Search among crystals that contain tantalum for a crystal with a given mean nearest-neighbour distance

We search 14 crystals that contain tantalum for a mean nearest-neighbour distance of 2.7574 Å, within 0.0400 Å, with one r2SCAN calculation in the unnamed code per candidate. The mean atomic mass of each candidate is already known:

| candidate | mean atomic mass (u) |
|---|---|
| Ti2TaNi6Pt3 (Pmm2) | 101 |
| TaWC (R3m) | 126 |
| Ta2NbVO10 (Pm) | 48 |
| TaVS5 (Cmmm) | 56 |
| TiTaAlC (P-3m1) | 67 |
| La2TaNbS8 (C2) | 67 |
| TaMo3 (P4/mmm) | 117 |
| TaAl6Cu (P4/mmm) | 51 |
| Ta2NbN3 (Amm2) | 83 |
| TaVO5 (P-1) | 45 |
| Ti2TaPt3Rh6 (Pmm2) | 123 |
| Na2TaAsO6 (R-3) | 40 |
| ZrTaVN3 (P-6) | 61 |
| Ti3Ta3Si4 (Amm2) | 80 |

Earlier results for crystals that contain tantalum show that those with a higher mean atomic mass mostly have a larger mean nearest-neighbour distance, which guides the choice. First, Ti2TaNi6Pt3 is calculated, giving 2.5844 Å. A higher mean atomic mass should raise the result, so TaMo3 (117 u) is calculated next, giving 2.7475 Å. This crystal matches the target of 2.7574 Å within tolerance and is the one sought, found after two runs.